### Controlling the mean nearest-neighbour distance of Al4Co2NiIr (Pmmm) by biaxial strain in the (001) plane

Calculations with PBEsol in GPAW serve to find the biaxial strain in the (001) plane that brings the mean nearest-neighbour distance of Al4Co2NiIr (Pmmm) to 2.4683 Å, to within 0.0004 Å. Calculations are available only at -2.25, -1.5, -0.75 and 0 %, so the answer must be chosen from these settings.

At -1.5 %, the starting point, the result is 2.4660 Å. It is known that stretching a crystal usually moves its atoms apart. The present value is too low, so the search moves to 0 % and obtains 2.4730 Å.

The last two points, joined by a straight line, meet the target at roughly -1.01 %. The closest available setting is -0.75 %, with a result of 2.4683 Å. The result is within the tolerance, which ends the search after three runs.